The task is to find, among 16 crystals of three elements, a crystal with a bulk modulus of 168 GPa, within 6 GPa. Candidates are calculated one at a time with PET-OMat-S in UPET 0.3.1.

Previously calculated values of mean nearest-neighbour distance are as follows.

```
candidate  structure  mean nearest-neighbour distance (Å)
In3CoNi2        Cmmm                                 2.61
Fe2CoPd         R-3m                                 2.53
Ti3Cu2Mo      P4/mmm                                 2.67
FeNi4Pd2        C2/m                                 2.50
Ta5NbN6         Imm2                                 2.10
Zn7Se3S4         R3m                                 2.39
ZnSn3S4        Pm-3m                                 2.85
Al3Cu2Ag          C2                                 2.65
MnAlMo          I4mm                                 2.53
LiAl2Rh      Heusler                                 2.61
NiCuAg          P3m1                                 2.56
Cd4TeSe3       P-43m                                 2.72
Ta3NbCo8         R3m                                 2.51
Ta3NbSi4        Pmmm                                 2.58
Al3Sb2As        P3m1                                 2.60
InPdSn          P3m1                                 2.77
```

The choice of candidates follows a trend seen in earlier results for crystals of three elements, where a larger mean nearest-neighbour distance mostly goes with a lower bulk modulus. The calculation for NiCuAg, chosen first, gives a bulk modulus of 135 GPa. Since the value falls short of the target, a crystal with a smaller mean nearest-neighbour distance is chosen next. This is FeNi4Pd2, at 2.50 Å, which gives 183 GPa. The result is too high. The next candidate, Fe2CoPd, has a larger mean nearest-neighbour distance (2.53 Å) and gives 167 GPa. This crystal therefore meets the criterion, and the search stops after three runs.